Goal: find, among 14 crystals of space group P3m1 that contain hydrogen, a crystal whose density is within 0.40 g/cm³ of 3.32 g/cm³. The density of each candidate is calculated separately with PBE in VASP.

The mean atomic mass of each candidate is already known and listed below.

```
candidate  mean atomic mass (u)
Al8H                      24.10
Hf4H3                    102.43
Li2MgH                     9.80
NaH2                       8.34
LiH5                       2.00
CaGaSiH                   34.72
ZnGaSiH                   41.05
BaMg3H4                   26.78
Sn2H3Br                   53.39
Li3H8                      2.63
ZrH5                      16.04
BaH2                      46.45
Pb2H                     138.47
LiH                        3.97
```

The search draws on a trend seen earlier for crystals of space group P3m1 that contain hydrogen: a higher mean atomic mass mostly comes with a higher density.

For Hf4H3, the first candidate, the density comes out at 12.20 g/cm³.

Above target, so the search moves to LiH5, with a lower mean atomic mass (2.00 u), and obtains 0.65 g/cm³.

A linear estimate from the last two results points to a mean atomic mass near 25.22 u. The closest remaining candidate is Al8H, at 24.10 u, with 2.61 g/cm³.

The last two results, on a straight line, place the target near a mean atomic mass of 32.11 u. We take CaGaSiH, the closest of the rest at 34.72 u, and obtain 3.34 g/cm³.

This crystal meets the target of 3.32 g/cm³, and the search stops here.